Finding a crystal of chosen effective electron mass among crystals of space group R-3m

Target: an effective electron mass of 0.123 mₑ, within 0.030 mₑ, among 8 crystals of space group R-3m. Each candidate is calculated in turn using r2SCAN+rVV10 in the unnamed plane-wave code. The band gap of each candidate, from earlier calculations, is listed below.

```json
[
  {"candidate": "Sc2GeTe4", "band gap (eV)": 0.84},
  {"candidate": "Cu3AgO2", "band gap (eV)": 0.93},
  {"candidate": "AgAu3O2", "band gap (eV)": 1.12},
  {"candidate": "Bi2Te3", "band gap (eV)": 0.67},
  {"candidate": "InCuO2", "band gap (eV)": 0.69},
  {"candidate": "Tl2O", "band gap (eV)": 0.79},
  {"candidate": "HgPbI4", "band gap (eV)": 1.43},
  {"candidate": "GeBiSbTe4", "band gap (eV)": 0.58}
]
```

For crystals of space group R-3m, earlier data link a larger band gap to a larger effective electron mass in most cases, and this steers the selection.

1. The search starts with Sc2GeTe4, which gives 1.138 mₑ.
2. As the value is above the target, Bi2Te3 is chosen next for its smaller band gap of 0.67 eV. It yields 0.121 mₑ.

The search ends with this crystal, which meets the target after two runs.